Using share of S replaced by Se to steer ZrS2 (single layer) toward a chosen band gap

Target: a band gap of 0.729 eV for ZrS2 (single layer), with a tolerance of 0.040 eV. The setting to vary is the share of S replaced by Se, and the calculations use PBEsol+SOC in GPAW. Structural relaxation was done beforehand, with PBE. The settings available for the runs are 0, 25, 50, 75 and 100 %, and no others.

The first run, at 50 %, gives 0.443 eV. This falls short of the target. A second run at 100 % shows how the value responds, giving 0.285 eV. The last step made things worse, so the next setting, 0 %, lies on the other side. It gives 1.073 eV. With 0 % and 50 % on either side of the target, we try 25 % in between and get 0.717 eV. That result is close enough to the target of 0.729 eV, and we stop after four runs.